Which of 12 crystals that contain selenium has a maximum zone-centre phonon frequency without LO shift of 452.43 cm⁻¹, within 8.00 cm⁻¹? The maximum zone-centre phonon frequency without LO shift is calculated with PET-OMat-S in UPET, one candidate at a time.

Earlier calculations have given the mean nearest-neighbour distance for every candidate. These values are collected below.

| candidate | structure | mean nearest-neighbour distance (Å) |
|---|---|---|
| CaCdSeS | Pmm2 | 2.660 |
| Hg2Pb3Se2S3 | R3m | 2.928 |
| Bi2SeO2 | I4/mmm | 2.536 |
| Cd6TeSe3S2 | P2 | 2.665 |
| AlMo4Se8 | F-43m | 2.453 |
| MgPb2Te2Se | I4/mmm | 2.891 |
| SnSe2 | I-42d | 2.577 |
| MgCd2Te2Se | P3m1 | 2.736 |
| Ge4TeSe2S | P4/mmm | 2.770 |
| BeCd2Se3 | Cc | 2.396 |
| Hg5TeSe2S2 | R3m | 2.659 |
| Sn4Se3S5 | Cm | 2.639 |

For crystals that contain selenium, a lower maximum zone-centre phonon frequency without LO shift has mostly been found together with a larger mean nearest-neighbour distance in earlier results, and candidates are chosen on this basis. The search is begun with MgCd2Te2Se, for which 240.72 cm⁻¹ is obtained. Too low a value calls for a smaller mean nearest-neighbour distance, and BeCd2Se3, with 2.396 Å, is calculated next, yielding 451.33 cm⁻¹. The crystal looked for is thus identified, its result matching the target of 452.43 cm⁻¹.